Target: a c-axis Drude plasma energy of 5.00 eV, within 0.20 eV, among 12 crystals of two elements. Each candidate is calculated in turn with optB86b-vdW in VASP.

Earlier calculations provide the volumes per atom below for the candidates.

| candidate | volume per atom (Å³) |
|---|---|
| AlNi (CsCl type) | 11.92 |
| AgRh (P4/mmm) | 15.43 |
| CuIr (P4/mmm) | 13.24 |
| WSi2 (I4/mmm) | 13.60 |
| VB2 (P6/mmm) | 7.81 |
| AgPt (P4/mmm) | 16.13 |
| NiW (P4/mmm) | 13.13 |
| TaB2 (P6/mmm) | 9.19 |
| NbIr (P4/mmm) | 15.84 |
| NiCu (P4/mmm) | 11.06 |
| ZnNi (P4/mmm) | 11.80 |
| MoB2 (P6/mmm) | 8.77 |

For crystals of two elements, earlier results show that a larger volume per atom mostly goes with a lower c-axis Drude plasma energy, and the choice of candidates follows this.

ZnNi comes first and gives 7.81 eV. This is too high, so a crystal with a larger volume per atom is next: AgPt, at 16.13 Å³. It gives 4.90 eV. The result meets the target of 5.00 eV within tolerance, and the search ends with this crystal after two runs.